Adjusting biaxial strain in the (001) plane to reach a chosen density in Si (diamond)

At which biaxial strain in the (001) plane does the density of Si (diamond) come to 2.30 g/cm³, within 0.01 g/cm³? Calculations with Stillinger-Weber, run in LAMMPS 22 Jul 2025, are used to settle this. Runs are possible only at the following settings: -1.2, 0, +1.2 and +2.4 %.

At 0 %, the starting point, the result is 2.33 g/cm³. The value obtained so far is too high. Because stretching a crystal usually lowers its density, the search moves to +2.4 %, which gives 2.28 g/cm³. A linear estimate based on the last two runs gives about +1.4 %, and the run at the nearest available setting, +1.2 %, results in 2.30 g/cm³. The result is within the tolerance, so the workflow accepts it and stops the search.

Each run mentioned above appears in the table below, listed in the order of execution.

| strain (%) | density (g/cm³) |
|---|---|
| 0 | 2.33 |
| 2.4 | 2.28 |
| 1.2 | 2.30 |